Which share of Pb replaced by Sn gives PbSe (rock salt) the wanted density

Search over the share of Pb replaced by Sn for PbSe (rock salt), target density 7.8 g/cm³, tolerance 0.1 g/cm³. Method PBEsol, program VASP. Only the following settings are open for runs: 0, 25, 50, 75 and 100 %.

The first calculation, at 100 %, yields 6.3 g/cm³. The starting setting was the end of the available range, and its value was too low. The search can move in one direction only. Next: 50 %, giving 7.3 g/cm³. A straight line through the last two runs reaches the target at about 25 %. Nearest available setting 25 %: 7.8 g/cm³. The target was 7.8 g/cm³, and this result is within tolerance. Done.